Sifting through crystals that contain sulfur for a given volume per atom

Among 10 crystals that contain sulfur, the aim is one with a volume per atom of 18.6 Å³, give or take 0.4 Å³. The volume per atom is calculated with r2SCAN+rVV10 in the unnamed plane-wave code for one candidate after another.

The mean atomic mass of every candidate is already known and is listed below.

```json
[
  {"candidate": "SrCuSO", "structure": "Cmcm", "mean atomic mass (u)": 50},
  {"candidate": "Ga2Bi2Te3S3", "structure": "Pm", "mean atomic mass (u)": 104},
  {"candidate": "Sb4Te2Se3S", "structure": "Pm", "mean atomic mass (u)": 101},
  {"candidate": "WTeS", "structure": "R3m", "mean atomic mass (u)": 114},
  {"candidate": "Sb4TeSO4", "structure": "Cmmm", "mean atomic mass (u)": 71},
  {"candidate": "Ca3GeS", "structure": "Imma", "mean atomic mass (u)": 45},
  {"candidate": "SnSeS", "structure": "P2/m", "mean atomic mass (u)": 77},
  {"candidate": "H2SeC6S2Cl2", "structure": "P-1", "mean atomic mass (u)": 22},
  {"candidate": "SiS2", "structure": "CdI2 type", "mean atomic mass (u)": 31},
  {"candidate": "InS", "structure": "Pnnm", "mean atomic mass (u)": 73}
]
```

Earlier results for crystals that contain sulfur show that those with a higher mean atomic mass mostly have a larger volume per atom as well, which helps guide the choice.

The search starts with WTeS, which gives 21.5 Å³. Too high, then. Next is Sb4Te2Se3S, whose mean atomic mass of 101 u is lower, and it yields 28.8 Å³. Here Sb4Te2Se3S goes the wrong way, which shows that mean atomic mass is not the whole story. The search continues. Since the value is above the target, SiS2 follows, its mean atomic mass of 31 u being lower. It returns 18.3 Å³. This crystal fits, and the search ends here.